Among 13 films that contain lead, the aim is to find one with an electron affinity of 3.19 eV, within 0.04 eV, calculating one candidate at a time with LAK in VASP 6.6.1. Structural relaxation had already been done with PBEsol, and the calculations use those structures.

From earlier calculations, the band gap is available for every candidate. These values appear in the table that follows.

| candidate | crystal structure | film | band gap (eV) |
|---|---|---|---|
| SnPbSe2(110) | – | 9 Å, Sn at the surface | 1.2 |
| PbF2(010) | Pnma | 3.9 Å | 5.0 |
| Pb3Te2Se(110) | I4/mmm | 12.7 Å | 1.4 |
| Pb2SeS(11-20) | R-3m | 8.5 Å | 1.6 |
| MgPbO2(100) | P4/nmm | 4.0 Å | 2.0 |
| SnPb4Se5(010) | R-3m | 8.6 Å | 1.1 |
| PbS(001) | rock salt | 14.7 Å | 1.3 |
| PbSe(110) | – | 9 Å, Pb at the surface | 1.5 |
| BaPbH2Cl2(100) | – | 9 Å, Pb at the surface | 2.6 |
| Pb3SeS2(11-20) | P-3m1 | 4.2 Å | 2.0 |
| Pb5TeSe2S2(11-20) | R-3m | 8.6 Å | 1.5 |
| PbTe(001) | rock salt | 6.4 Å | 1.6 |
| Pb2TeSe(11-20) | R-3m | 8.9 Å | 1.3 |

The choice of the next candidate draws on earlier results for films that contain lead: there, a larger band gap mostly accompanies a smaller electron affinity.

First, PbSe(110) is calculated, giving an electron affinity of 3.40 eV.

Next comes MgPbO2(100), chosen for its larger band gap of 2.0 eV because the last result was too high, and it yields 2.83 eV.

With the value too low, Pb2SeS(11-20) follows, having a smaller band gap of 1.6 eV. It gives 3.20 eV.

Since the result is close enough to the target of 3.19 eV, this is the crystal sought, found after three runs.